Looking through films with (10-10) faces for the right surface energy

Here is the search for a surface energy of 0.949 J/m², within 0.100 J/m², among 9 films with (10-10) faces. Each candidate was calculated in turn with PET-MAD-S 1.6 in UPET. I have listed the mean nearest-neighbour distance for every candidate below, as known from earlier calculations.

```
candidate         crystal structure    film  mean nearest-neighbour distance (Å)
NbN(10-10)                NiAs type   5.2 Å                                 2.12
La2Sn(10-10)               P6_3/mmc   9.8 Å                                 3.18
ZnTe(10-10)                wurtzite  11.3 Å                                 2.59
HfTi2N3(10-10)                P-3m1  10.6 Å                                 2.05
NbC(10-10)                NiAs type  16.2 Å                                 2.22
RbC8(10-10)                  P6/mmm  12.9 Å                                 1.61
ZnPbSeS(10-10)               P6_3mc   3.4 Å                                 2.45
TiMoN2(10-10)                 P-3m1   4.9 Å                                 2.04
Ti3In3Ir2(10-10)              P-62m   6.3 Å                                 2.61
```

Among films with (10-10) faces, a larger mean nearest-neighbour distance has mostly gone with a lower surface energy in earlier results. That steered which candidate I picked next.

I started with Ti3In3Ir2(10-10), which gave 2.071 J/m². Too high, so I picked La2Sn(10-10), whose mean nearest-neighbour distance of 3.18 Å is larger. Its result was 0.971 J/m². That puts it within the tolerance, so I stopped the search with this crystal.